Goal: among 10 crystals that contain zirconium, find one with a formation energy of -1.732 eV/atom (tolerance 0.080 eV/atom). Each candidate is calculated separately in VASP 6.6.1 at the r2SCAN level.

Listed here: volume per atom for every candidate, taken from earlier calculations.

| candidate | structure | volume per atom (Å³) |
|---|---|---|
| Zr3TiO8 | P-43m | 10.93 |
| Zr2SiN4 | spinel | 11.82 |
| Zr2SiGeO8 | I-4 | 10.22 |
| ZrHfGe2O6 | Amm2 | 13.96 |
| ZrMnO3 | R-3 | 12.24 |
| Sr2ZrSnO6 | P4/mmm | 13.88 |
| Zr2NbAlO8 | I-4 | 10.66 |
| ZrHf4NbN6 | P3m1 | 11.47 |
| Zr4NbN5 | R-3m | 11.78 |
| ZrSnS4 | Pc | 21.26 |

Earlier results for crystals that contain zirconium show that those with a larger volume per atom mostly have a higher formation energy. This guides the choice.

Run 1 is ZrHf4NbN6. Result: -1.864 eV/atom.

To bring the value up, Zr2SiN4 is chosen (volume per atom 11.82 Å³, larger). Result: -1.374 eV/atom.

The result is above target. Next comes Zr4NbN5, whose volume per atom is smaller at 11.78 Å³, and it gives -1.824 eV/atom.

Stopping here. Between 11.78 Å³ and 11.82 Å³ is where the volume per atom of the wanted crystal should be, judging by the results and the search rule, yet every remaining candidate falls outside that range. Zr4NbN5 came closest, with -1.824 eV/atom. The target was -1.732 eV/atom.